The search covers 11 crystals that contain niobium, with a target elastic constant C44 of 26.1 GPa and a tolerance of 6.0 GPa. The elastic constant C44 of one candidate at a time is calculated with PET-OMat-S in UPET.

For each candidate, the formation energy from previous calculations is given in the table below.

| candidate | structure | formation energy (eV/atom) |
|---|---|---|
| NbNiCu2 | F-43m | 0.019 |
| TaNbCo4 | P-6m2 | -0.185 |
| NbGa12 | Im-3 | -0.047 |
| NbCu3Se4 | I-42m | -0.349 |
| TiNbAsC | R3m | -0.693 |
| TaNbN2 | P-3m1 | -0.955 |
| HfNbSiC | P4/mmm | -0.098 |
| Ti7Nb2 | P-6m2 | 0.045 |
| YNbPd | I4mm | -0.198 |
| Nb3CN2 | P-6m2 | -0.870 |
| TiNbAl3Co3 | P-4m2 | -0.284 |

As a guide, earlier data on crystals that contain niobium show that the elastic constant C44 is mostly lower for those whose formation energy is higher.

First, TiNbAl3Co3 is calculated. Its elastic constant C44 is 79.1 GPa.

The result is too high. The next candidate, NbNiCu2, has a higher formation energy (0.019 eV/atom) and gives 76.2 GPa.

This is above the target, so the next candidate has a higher formation energy: Ti7Nb2, with a formation energy of 0.045 eV/atom. It gives 22.4 GPa.

The result agrees with the target of 26.1 GPa within the tolerance. The search ends with this crystal.